This example asks at which strain along [11-20] under uniaxial stress the uniaxial stress of ZrMoS4 (P-6m2) equals 0.84 GPa, to within 0.20 GPa. We answer it by calculations in GPAW with PBE+D3(BJ). Calculations are available only at the following settings: -1.5, -0.75, +0.75 and +1.5 %.

The first run, at −1.5 %, gives −2.03 GPa. The value so far is too low. Since more stretching needs more tensile stress, the next setting should lie on the side this indicates, so we try −0.75 %. It gives −0.97 GPa. A linear estimate from the last two runs puts the target at about +0.53 %. The nearest setting we can use is +0.75 %, and it gives 0.95 GPa. With this, the target of 0.84 GPa is met within the tolerance, and the search is complete.